Among 12 films that contain titanium, we look for a density of states near the Fermi level of 0.611 states/eV per atom, allowing 0.030 states/eV per atom. Candidates are calculated one after another with PBE in GPAW. The table below lists the mean nearest-neighbour distance for every candidate, taken from earlier calculations.

```json
[
  {"candidate": "Ti2NCl(11-20)", "crystal structure": "P-6m2", "film": "9.0 Å", "mean nearest-neighbour distance (Å)": 2.17},
  {"candidate": "HfTiSi2(010)", "crystal structure": "P2_1/m", "film": "3.7 Å", "mean nearest-neighbour distance (Å)": 2.55},
  {"candidate": "TiWSi2(010)", "crystal structure": "P-6m2", "film": "7.4 Å", "mean nearest-neighbour distance (Å)": 2.54},
  {"candidate": "ZrTiSi2(010)", "crystal structure": "P2_1/m", "film": "3.7 Å", "mean nearest-neighbour distance (Å)": 2.54},
  {"candidate": "TiTaGe2(010)", "crystal structure": "Amm2", "film": "4.5 Å", "mean nearest-neighbour distance (Å)": 2.62},
  {"candidate": "ZrTiC2(110)", "crystal structure": "P4/mmm", "film": "6.8 Å", "mean nearest-neighbour distance (Å)": 2.20},
  {"candidate": "HfTiSiC(010)", "crystal structure": "Pmc2_1", "film": "9.6 Å", "mean nearest-neighbour distance (Å)": 2.25},
  {"candidate": "HfTi2N3(010)", "crystal structure": "Immm", "film": "4.4 Å", "mean nearest-neighbour distance (Å)": 2.11},
  {"candidate": "TiMoSi4(110)", "crystal structure": "F222", "film": "6.1 Å", "mean nearest-neighbour distance (Å)": 2.45},
  {"candidate": "HfTi4N5(001)", "crystal structure": "Immm", "film": "22.9 Å", "mean nearest-neighbour distance (Å)": 2.10},
  {"candidate": "TiCu(001)", "crystal structure": "P4/nmm", "film": "11.9 Å", "mean nearest-neighbour distance (Å)": 2.60},
  {"candidate": "Ti2Pd(110)", "crystal structure": "I4/mmm", "film": "6.6 Å", "mean nearest-neighbour distance (Å)": 2.68}
]
```

Since earlier results for films that contain titanium mostly pair a larger mean nearest-neighbour distance with a higher density of states near the Fermi level, we choose candidates accordingly. The first candidate is Ti2Pd(110), with a density of states near the Fermi level of 1.766 states/eV per atom. To bring the value down, the search moves to a smaller mean nearest-neighbour distance and takes HfTi4N5(001) (2.10 Å), which gives 0.450 states/eV per atom. Fitting a straight line to the last two results gives a mean nearest-neighbour distance near 2.17 Å. Running Ti2NCl(11-20), at 2.17 Å, yields 0.728 states/eV per atom. Drawing a straight line through the latest two results gives a mean nearest-neighbour distance of about 2.14 Å. We calculate HfTi2N3(010) (2.11 Å) and obtain 0.590 states/eV per atom. The search ends here, since this crystal is the one that matches 0.611 states/eV per atom.